Calculations with r2SCAN, performed in the unnamed plane-wave code, are used to determine the biaxial strain in the plane normal to [111] at which CdTe (zinc blende) attains a volume per atom of 35.61 Å³, within 0.05 Å³. The setting can take only the values 0, +0.42, +0.83, +1.25, +2.08 and +2.5 %, and no others are available for calculation.

The initial run is made at 0 % and gives 35.25 Å³. At this stage the result was too low. It is known that stretching a crystal usually gives it more volume. Accordingly, the search moved to +0.42 %, where the calculated value was 35.43 Å³. A straight line through the last two runs reaches the target at about +0.84 %. The nearest available setting, +0.83 %, gives 35.60 Å³. This result lies within the tolerance, and the search ended.